### GaIn3O6 (R3): finding the right share of In replaced by Sc for a target density

So for GaIn3O6 (R3), we're looking for the share of In replaced by Sc where the density comes out at 6.02 g/cm³, within 0.10 g/cm³. The runs are optB88-vdW, done in SIESTA. The choices are 0, 33.3, 66.7 and 100 %. Those are the only settings we can run.

Let's begin at 0 %. We get 6.81 g/cm³.

Too high at the extreme setting. So we can drop that end and look only the other way. 33.3 % is next. The result is 6.03 g/cm³.

This one is within the tolerance. So we are finished. It took two runs.